Searching crystals that contain carbon for a target elastic constant C11

Which of these 14 crystals that contain carbon has an elastic constant C11 of 326 GPa, within 10 GPa? I calculate the elastic constant C11 one candidate at a time, with MACE-MPA-0 in MACE. From previous calculations, the candidates have the following formation energies:

| candidate | formation energy (eV/atom) |
|---|---|
| Zr4HfCN4 (R-3m) | -1.614 |
| Nb3Ga2Fe3C2 (P-4m2) | -0.138 |
| TiNb2CN2 (I4/mmm) | -1.018 |
| TiTa2SiC2 (P-3m1) | -0.588 |
| Hf5B4C (R-3m) | -0.535 |
| HfW5CN5 (P3m1) | -0.318 |
| Mn3In2Ru3C2 (P-4m2) | 0.010 |
| TaCrC2 (R-3m) | -0.254 |
| Rb4AuIrC4 (P-3m1) | 0.028 |
| ZrNb2CN2 (I4/mmm) | -0.987 |
| HfTa2CN2 (P-3m1) | -1.203 |
| Ge5C7 (P3m1) | 0.775 |
| HfTiCN (P4mm) | -1.371 |
| Si6GeSn2C7 (P3m1) | 0.188 |

For crystals that contain carbon, I know from earlier results that the elastic constant C11 is mostly lower when the formation energy is higher. I pick candidates accordingly.

1. Starting with Rb4AuIrC4: 39 GPa.
2. Below target. The next choice is HfTa2CN2, with a lower formation energy of -1.203 eV/atom, giving 482 GPa.
3. The last two results, joined by a straight line, point to a formation energy of about -0.770 eV/atom. I pick TiTa2SiC2, at -0.588 eV/atom, and get 319 GPa.

That matches 326 GPa, so the search ends here.